For ZrGa6W (C2/m), the task is to find the biaxial strain in the (010) plane at which the density comes to 8.59 g/cm³, give or take 0.02 g/cm³. The runs were done with PBE in GPAW. One thing to be aware of is that the setting cannot be varied freely. Runs are possible at -2, -1, 0, +1 and +2 % and at no other values.

I started at 0 %, which gives 8.75 g/cm³. The current result is too high, and stretching a crystal usually lowers its density. Putting those two together, the next setting to try was +1 %. It gave 8.65 g/cm³.

From the last two runs, a linear estimate gives about +1.6 %. Taking the nearest available setting, +2 %, the result is 8.55 g/cm³. No setting hits the target. The results for +1 % and +2 %, which are neighbours in the range, bracket 8.59 g/cm³, but neither is within the tolerance. The closer of the two is +2 %, at 8.55 g/cm³. A straight line between them reaches 8.59 g/cm³ at about +1.6 %.